At what biaxial strain in the (001) plane does GdZn (CsCl type) arrive at a mean nearest-neighbour distance of 3.051 Å, give or take 0.002 Å? The search below answers this with PBEsol calculations in VASP. Because runs can only be performed at -1.2, 0, +1.2 and +2.4 %, the question comes down to choosing among these settings.

At 0 %, the opening run comes out at 3.063 Å. So far the result is too high. Physics offers a guide here: stretching a crystal usually moves its atoms apart. Following that hint, the next run uses -1.2 % and yields 3.052 Å. That falls inside the tolerance, which brings the search to a close.